# A prescribed volume per atom for ZrPt3Si3Ge (Pm) and the pressure required to reach it

Calculations with PBEsol, performed with Quantum ESPRESSO 7.5, are used to establish at which pressure the volume per atom of ZrPt3Si3Ge (Pm) comes to 15.01 Å³ within 0.05 Å³. The settings open to calculation are restricted to 0, 4, 8 and 12 GPa.

The first run, at 0 GPa, gives 15.76 Å³. The value obtained so far is too high. Since pressure lowers the volume per atom, the next run is made at 8 GPa, which gives 15.02 Å³. Since this falls within the tolerance, the search is complete, two runs having been made.